For CdCu2SnO4 (C2/m), the biaxial strain in the (001) plane is sought at which the density comes to 6.197 g/cm³ within 0.008 g/cm³. The runs use r2SCAN in VASP. Calculations are available only at the following settings: -1.5, -0.75, 0, +0.75 and +1.5 %.

Starting at 0 %, the value comes out as 6.262 g/cm³. It is known that stretching a crystal usually lowers its density. As the value is too high, the search moves to +1.5 % and obtains 6.179 g/cm³. With the target between the values at 0 % and +1.5 %, the search moves to +0.75 %, which gives 6.219 g/cm³. The search ends without a setting that meets the target. The settings +0.75 % and +1.5 % are adjacent, and their results enclose 6.197 g/cm³, yet both lie outside the tolerance. Of the two, +1.5 % comes closest with 6.179 g/cm³. Interpolating linearly gives about +1.16 %.